Matching a wanted static permittivity within crystals that contain arsenic

We search 11 crystals that contain arsenic for a static permittivity of 11.6, within 0.1. Each candidate is calculated in turn with PBE in the unnamed code.

The minimum direct gap of each candidate is known from earlier calculations. The values are listed below.

| candidate | minimum direct gap (eV) |
|---|---|
| Al2AsP (C2) | 1.51 |
| Al3As2P (I-4m2) | 1.85 |
| BAs (zinc blende) | 3.26 |
| Al3As2P (P3m1) | 2.03 |
| AlAs (zinc blende) | 1.77 |
| Al6As5P (P31m) | 1.78 |
| Al2InAs2P (Imm2) | 1.31 |
| Al4AsP3 (Amm2) | 1.48 |
| Li2BiAsF12 (P-1) | 2.83 |
| Al2AsP (R3m) | 2.12 |
| AlAs (wurtzite) | 1.70 |

The choice follows a trend seen in earlier results for crystals that contain arsenic. Those with a larger minimum direct gap mostly have a lower static permittivity.

We start with BAs. The calculated static permittivity is 9.9.

Too low. The next candidate should have a smaller minimum direct gap. Li2BiAsF12, at 2.83 eV, gives 7.2.

For Li2BiAsF12, the value moved away from the target, contrary to the rule of thumb. The minimum direct gap alone does not decide the result. We continue. Since the result is too low, Al2InAs2P comes next. Its minimum direct gap of 1.31 eV is smaller. The calculation gives 12.7.

The last two results define a straight line. It meets the target at a minimum direct gap of about 1.61 eV. AlAs (wurtzite), at 1.70 eV, is nearest among those left. It yields 11.5.

This is the crystal that was looked for. The search took four runs.